The question is this. At which biaxial strain in the (0001) plane does the density of BeCdSeS (P3m1) reach 4.56 g/cm³, within 0.01 g/cm³? Calculations with MACE-MPA-0 in MACE will answer it. Calculations are available only at the following settings: -2.25, -1.5, -0.75 and 0 %.

The search starts at −1.5 %, which gives 4.59 g/cm³.

The current value is too high. We recall that stretching a crystal usually lowers its density. This points to 0 % as the next setting, and the calculation gives 4.50 g/cm³.

On a linear estimate, the target lies at about −1.00 %. The nearest setting we can use is −0.75 %. There the value is 4.54 g/cm³.

Neither −1.5 % nor −0.75 % gives a result within the tolerance, although the target of 4.56 g/cm³ lies between them. No other setting lies in between. The closest result is 4.54 g/cm³, from −0.75 %. A straight line between the two points meets the target near −1.05 %.

The runs described so far are gathered in the table below, in their original order.

\begin{tabular}{lr}
\hline
strain (\%) & density (g/cm³) \\
\hline
-1.5 & 4.59 \\
0 & 4.50 \\
-0.75 & 4.54 \\
\hline
\end{tabular}